### Looking through crystals that contain antimony for a given mean nearest-neighbour distance

We search 13 crystals that contain antimony for a mean nearest-neighbour distance of 2.847 Å, within 0.040 Å, calculating one candidate at a time with vdW-DF-C09 in SIESTA.

Here is the mean atomic mass for all the candidates, known before we begin:

| candidate | structure | mean atomic mass (u) |
|---|---|---|
| Bi2Sb2Te3Se3 | Cm | 128.12 |
| GeSb2Se4 | I-4m2 | 90.29 |
| Li2SbPO6 | R-3 | 26.26 |
| GaGe2SbS5 | P3m1 | 55.23 |
| InSb3Se6 | R3m | 95.39 |
| GaSb3Te2S4 | Cm | 81.84 |
| Sb2S3 | C2/m | 67.94 |
| GaBSb2 | R3m | 81.01 |
| ScGeSbSe4 | R3m | 79.32 |
| SbSeS | C2/m | 77.60 |
| BSbN2 | R3m | 40.15 |
| AlSb | zinc blende | 74.37 |
| Ga4SbAs3 | Amm2 | 78.18 |

Among crystals that contain antimony, a higher mean atomic mass mostly goes with a larger mean nearest-neighbour distance, judging by earlier results. That guides our choice here. Our first calculation, for BSbN2, gives a mean nearest-neighbour distance of 1.747 Å. The result is below the target, so we go for a higher mean atomic mass. With Bi2Sb2Te3Se3, at 128.12 u, we get 2.951 Å. Too high. We move to a lower mean atomic mass and take InSb3Se6, whose mean atomic mass is 95.39 u. It gives 2.828 Å. This crystal fits 2.847 Å, and the search ends here after three runs.